# Finding the share of Co replaced by Ni that gives CoSi2 (fluorite) the wanted density

The task here is to find the share of Co replaced by Ni at which CoSi2 (fluorite) has a density of 4.86 g/cm³, allowing 0.01 g/cm³ either way. The calculations use PBEsol in VASP. For this question, I am limited to 0, 25, 50, 75 and 100 %.

The first run, at 0 %, gives 5.10 g/cm³. My first run used a setting at the end of the range, and its value came out too high. Only settings on one side remain, so I try 50 % next, which gives 5.03 g/cm³. Going in the same direction, I try 75 % next, since the last step did not go far enough. It gives 4.97 g/cm³. I am moving the right way but have not arrived yet. The next run, at 100 %, gives 4.86 g/cm³. With this I have reached 4.86 g/cm³ within the tolerance, after four runs in all.